### Control of width of the top valence band in KCl (rock salt) by pressure

The task is to determine the pressure at which the width of the top valence band of KCl (rock salt) reaches 0.43 eV, within 0.01 eV. This is addressed by calculations with r2SCAN in the unnamed plane-wave code. Calculations are available only at the following settings: -2, -1, 0, 0.3, 0.7, 1.5, 3, 7.5 and 10 GPa.

The first run, at 0 GPa, gives 0.48 eV. With the value too high and only one run available, the correct direction is unknown. A run at 1.5 GPa gives 0.51 eV. Drawing a straight line through the two most recent results gives an estimate of about −2.50 GPa. At −2 GPa, the nearest setting available, the value is 0.36 eV. As the runs at −2 GPa and 0 GPa bracket the target, −1 GPa is tried next. It gives 0.43 eV. The result agrees with the target of 0.43 eV within the tolerance, so no further runs are needed.